Strain along [11-20] under uniaxial stress needed for a target mean nearest-neighbour distance in SiGe2 (P3m1)

Task: find the strain along [11-20] under uniaxial stress at which the mean nearest-neighbour distance of SiGe2 (P3m1) reaches 2.402 Å, within 0.001 Å. Calculations with Tersoff in LAMMPS 22 Jul 2025. Runs are available only at -2, -1, 0, +1 and +2 %.

First run at -2 % gives 2.397 Å. Because stretching a crystal usually moves its atoms apart, a value that is too low calls for a step toward 0 %. Run at 0 %: 2.407 Å. From a linear fit to the last two runs, target near -1.0 %. Closest setting -1 % gives 2.402 Å. -1 % gives 2.402 Å, which meets the target of 2.402 Å. Three runs in total.